## Search over pressure for a target change in volume per atom of FeNi3 (R-3m)

It is to be determined at which pressure the change in volume per atom of FeNi3 (R-3m) is -8.0 %, with a tolerance of 0.3 %. SevenNet-0 calculations in SevenNet 0.13.0 are used for this. Runs are possible at 3, 6, 9 and 12 GPa and at no other settings.

A first run was made at 3 GPa, giving -2.5 %.

The first run used an extreme setting and gave too high a value. The search can therefore proceed in one direction only, and 9 GPa is selected next. The result is -6.4 %.

A straight line through the last two runs reaches the target at about 11.5 GPa. The nearest available setting, 12 GPa, was run next and gave -7.8 %.

The tolerance is met, so the search is ended here.